Which of 11 films with (001) faces has an electron affinity of 3.9 eV, within 0.2 eV? The electron affinity is calculated with LDA in SIESTA 5.4.2, one candidate at a time. The structures used here come from an earlier relaxation with PBEsol.

The table below gives the band gap of every candidate, taken from earlier calculations.

```
candidate        crystal structure    film  band gap (eV)
ZnWO4(001)                    P2/c   4.9 Å           3.81
Al4SiO8(001)                  C2/m  14.8 Å           2.50
ZrTiO4(001)                   P2/c   5.1 Å           2.55
PtP2(001)                     Pa-3   5.7 Å           0.48
Ag2CO3(001)                 P2_1/m   4.9 Å           1.48
TaInO4(001)                   P2/c  10.3 Å           2.59
KF(001)                  rock salt  15.9 Å           5.80
NaBH4(001)                P4_2/nmc   5.8 Å           6.13
BaTiAg2Se4(001)               I222   4.2 Å           1.52
AlH3(001)                     Pnnm   8.6 Å           1.90
CrO2(001)                 P4_2/mnm   5.8 Å           0.46
```

For films with (001) faces, earlier results suggest that a larger band gap usually comes with a smaller electron affinity, so the choice follows that trend. The search begins with ZrTiO4(001), and the result is 3.4 eV. The value is too low. Moving to a smaller band gap, we calculate AlH3(001), whose band gap is 1.90 eV, and obtain 3.8 eV. Its result lies within the tolerance, so this is the crystal that was looked for.